Using VASP with OFR2, we looked for the biaxial strain in the (111) plane at which GaCo (CsCl type) attains a density of 9.375 g/cm³, accepting results within 0.020 g/cm³. Runs are available at -1.5, -0.75, 0, +0.75 and +1.5 % and at no other settings.

The first run, at 0 %, gives 9.412 g/cm³.

The value so far is too high. Since stretching a crystal usually lowers its density, the next run moved to +0.75 %, which gave 9.319 g/cm³. No available setting meets the tolerance. The target of 9.375 g/cm³ lies between the results for the neighbouring settings 0 % and +0.75 %, but neither is close enough. The nearer of the two is 0 %, at 9.412 g/cm³, and a straight line between the two results reaches the target at about +0.30 %.